**Determination of the pressure that gives TiNb3O8 (Immm) a specified lattice parameter a**

The objective is a lattice parameter a of 5.939 Å for TiNb3O8 (Immm), to within 0.006 Å, by adjusting the pressure. Each run is a revPBE calculation in SIESTA. Only the following settings can be evaluated: 0, 4, 8 and 16 GPa.

The search begins at 4 GPa, which gives 5.956 Å. The value so far is too high. Since pressure usually shortens the lattice parameters, the next run uses 16 GPa, which gives 5.870 Å.

A straight line through the last two runs reaches the target at about 6.4 GPa. The nearest available setting is 8 GPa, which gives 5.927 Å. The neighbouring settings 4 GPa and 8 GPa give results on either side of 5.939 Å, and both miss the tolerance. The best available setting is therefore 8 GPa, with 5.927 Å. On a straight line between the two results, the target corresponds to about 6.3 GPa.